# Finding the share of Se replaced by S that gives Hg2TeSe (P3m1) a target volume per atom

Using LDA in VASP, we looked for the share of Se replaced by S at which the volume per atom of Hg2TeSe (P3m1) equals 29.387 Å³ to within 0.090 Å³. Because runs can only be done at 0, 25, 50, 75 and 100 %, the question has to be settled at one of these settings.

At 100 %, the first calculation yields 29.121 Å³. The first run used the setting at the very end of the range, and its result came out too low. That leaves only the settings on one side of it, so the next run used 75 %, which gave 29.552 Å³. Between the neighbouring settings 75 % and 100 % the result passes the target of 29.387 Å³, yet neither of them lands within the tolerance. The closest we can get is 75 %, which gives 29.552 Å³. A linear estimate between the two places the target at about 85 %.